In this part I wanted to find out which of 10 crystals that contain zinc has a minimum direct gap of 3.78 eV, within 0.10 eV. I calculated the minimum direct gap for one candidate at a time with PBEsol+D3 in GPAW. All structures were taken from an earlier relaxation with r2SCAN.

Since the mean atomic mass was already available for all candidates, I collected it in this table.

| candidate | structure | mean atomic mass (u) |
|---|---|---|
| ZnCd5Te4Se2 | P3m1 | 108.0 |
| K6ZnSe4 | P6_3mc | 56.0 |
| RbZn2BBr2O3 | R32 | 48.3 |
| MgZn5Te6 | Pmm2 | 93.1 |
| Zn4TeSeS2 | P3m1 | 66.5 |
| RbZn2BCl2O3 | R32 | 38.4 |
| Zn2PHO5 | P-1 | 27.0 |
| ZnCdSeS | P3m1 | 72.2 |
| Mg5ZnS6 | C2/m | 31.6 |
| MgZn2O3 | I-4m2 | 33.8 |

My choice was guided by a trend in earlier results for crystals that contain zinc: those with a higher mean atomic mass mostly have a smaller minimum direct gap.

I started with RbZn2BCl2O3, which gave 4.19 eV.

This was too high, so I chose a crystal with a higher mean atomic mass next: RbZn2BBr2O3, whose mean atomic mass is 48.3 u. It gave 3.84 eV.

I found that RbZn2BBr2O3 reaches 3.84 eV, which meets the target, so the search ended here after two runs.